Sought is the pressure that brings the band gap of CdGeO3 (R-3c) to 3.346 eV, to within 0.050 eV, as calculated with HSE06+D3(BJ) in VASP. The crystal structures were relaxed beforehand with another method, PBEsol. Runs can be done only at 0, 5, 10 and 20 GPa.

A first calculation at 0 GPa yields 2.813 eV. Result of the first run: too low, at an extreme setting. That leaves the settings on one side only. Next: 10 GPa, which gives 3.349 eV.

The search therefore ends here, after two runs, with a result close enough to 3.346 eV. Between the runs, an interpolation gives about 9.94 GPa for exactly 3.346 eV.